Target change in volume per atom of Se2C (Pa-3): search over the pressure

The change in volume per atom of Se2C (Pa-3) is to be brought to -11.88 %, within 0.40 %, by choosing the pressure. Calculations use r2SCAN+rVV10 in the unnamed plane-wave code. Only the settings 0.5, 1, 1.5 and 2 GPa are available for calculation.

A first calculation at 2 GPa gives -14.07 %.

A value that is too low at the end of the range leaves only one direction open. This was the case for the first run. The next run used 1.5 GPa. The calculation gave -11.69 %.

The deviation from -11.88 % is within the tolerance. In total, the search took two runs.

An interpolation between the runs gives about 1.540 GPa for exactly -11.88 %.